Calculations with MACE-MPA-0, run in MACE 0.3.16, are used to locate the pressure at which the lattice parameter a of Co2NiIr (P4/mmm) comes to 2.595 Å, with a tolerance of 0.002 Å. Calculations are available at 0, 4, 8, 12 and 16 GPa and at no other settings.

The search opens with a run at 0 GPa, which gives 2.610 Å.

With the current result too high, the next step follows from the fact that pressure usually shortens the lattice parameters. That step is 4 GPa, and its value is 2.596 Å. With this result inside the tolerance, the search stops here, having taken two runs.